## Target density for Be12Pt (I4/mmm): scan of strain along [001] under uniaxial stress

Calculations with PBE in VASP determine the strain along [001] under uniaxial stress that brings the density of Be12Pt (I4/mmm) to 4.53 g/cm³ within 0.01 g/cm³. Only the settings 0, +0.75, +1.5 and +2.25 % are available for runs.

At +0.75 %: 4.56 g/cm³. +2.25 % comes next, because the value is too high and stretching a crystal usually lowers its density. It yields 4.50 g/cm³.

The last two runs, joined by a straight line, put the target near +1.50 %. At +1.5 %, the closest setting available: 4.53 g/cm³. That matches 4.53 g/cm³ within tolerance, and the search stops here, after three runs.